### Tuning the mean nearest-neighbour distance of ZrO2 (P4_2/nmc) by strain along [001] under uniaxial stress

Target: mean nearest-neighbour distance of ZrO2 (P4_2/nmc) equal to 2.102 Å, tolerance 0.001 Å. Variable: strain along [001] under uniaxial stress. Method: MACE-MPA-0. Program: MACE. Runs are available only at the following settings: -2.4, -1.2, 0, +1.2 and +2.4 %.

Starting at 0 %, the result is 2.091 Å. The value is too low, and the direction of change is not yet known. A second run at +2.4 % gives 2.081 Å. Assuming a linear dependence between the last two runs gives -2.6 %. The closest setting available, -2.4 %, yields 2.102 Å. This value lies within the tolerance around the target of 2.102 Å, so the search stops here.